Searching crystals that contain phosphorus for a target band gap

Which of 9 crystals that contain phosphorus has a band gap of 0.256 eV, within 0.030 eV? We calculate the band gap for one candidate at a time, using PBE in CP2K. The relaxation of the structures was done beforehand, with PBEsol.

Below is the known mean atomic mass for each candidate.

| candidate | mean atomic mass (u) |
|---|---|
| MgNiPBr (Pmm2) | 48.5 |
| Al6Sb3As2P (P3m1) | 59.0 |
| In6Sb3As2P (P3m1) | 102.9 |
| LiAgP2Se6 (C2) | 65.1 |
| NaMnPO4 (Pnma) | 24.7 |
| Al4InAs3P2 (R3m) | 50.9 |
| AlB5As2P4 (Cm) | 29.6 |
| AlGaPN (Pm) | 35.4 |
| Ga6Sb3As2P (P3m1) | 80.4 |

Among crystals that contain phosphorus, a higher mean atomic mass mostly goes with a smaller band gap. This is known from earlier results. It guided my choice.

1. For AlB5As2P4, the first candidate, we get 0.758 eV.
2. This is too high. So we pick a crystal with a higher mean atomic mass: MgNiPBr, with 48.5 u. It gives 0.000 eV.
3. A linear estimate from the last two results gives a mean atomic mass of about 42.1 u. AlGaPN is the closest of the remaining candidates, with 35.4 u. It gives 0.196 eV.

The closest result was AlGaPN's, at 0.196 eV. It is still outside the range where the wanted crystal should be. That range is 29.6 u to 35.4 u for the mean atomic mass, based on the results so far and the search rule. No untried candidate falls inside it, so the search ends here.